Using PBEsol in GPAW, we look for the share of Mg replaced by Cd at which the volume per atom of MgZnO2 (R3m) equals 13.84 Å³ to within 0.10 Å³. Keep in mind that calculations are available only at 0, 33.3, 66.7 and 100 %, so the answer has to be one of these settings.

The first run, at 0 %, gives 11.86 Å³. A value that is too low at an extreme setting leaves only one direction open. Accordingly, 33.3 % was examined next, and it gave 12.45 Å³.

We moved in the right direction but fell short, so the next run is at 66.7 %, further on. It gives 13.11 Å³. Since the last step helped but did not reach the target, we push on to 100 % and get 13.78 Å³. At 100 % we obtain 13.78 Å³, which is close enough to 13.84 Å³. The search took four runs.